Screening hydrogen interstitials in crystals that contain iridium by defect formation energy

The question is which of 10 hydrogen interstitials in crystals that contain iridium has a defect formation energy of 0.761 eV, to within 0.040 eV. We answer it with MACE-MPA-0 calculations in MACE, one candidate at a time.

Earlier calculations provide the maximum shift of a host atom for every candidate, as the following table shows.

```
candidate   crystal structure                                                                   defect  max. shift of a host atom (Å)
AlIr                CsCl type                                         H interstitial, cell of 33 atoms                           0.18
Ir                        fcc                                         H interstitial, cell of 28 atoms                           0.04
Cs4PtIrF12              P-3m1                                         H interstitial, cell of 37 atoms                           0.63
TiIrO4                   Cmmm                                         H interstitial, cell of 25 atoms                           0.22
YCoIrSi2                I-4m2                                         H interstitial, cell of 26 atoms                           0.08
Co2Ir               CdI2 type                                         H interstitial, cell of 28 atoms                           0.04
IrRu                   P4/mmm                                         H interstitial, cell of 33 atoms                           0.05
Ir3SnO8                  P2/m                                         H interstitial, cell of 25 atoms                           0.27
ThIrSi3                  I4mm  H interstitial, −2% biaxial strain in the (001) plane, cell of 26 atoms                           0.11
IrO2                   rutile                                         H interstitial, cell of 25 atoms                           0.27
```

In earlier results for hydrogen interstitials in crystals that contain iridium, the defect formation energy is mostly lower where the maximum shift of a host atom is larger. This guides which candidate we examine next. The first candidate, the H interstitial in Ir3SnO8, gives -0.242 eV. This is too low, so we turn to a crystal with a smaller maximum shift of a host atom: the H interstitial in Ir, with 0.04 Å, gives 0.778 eV. This crystal therefore matches the target of 0.761 eV, and the search stops after two runs.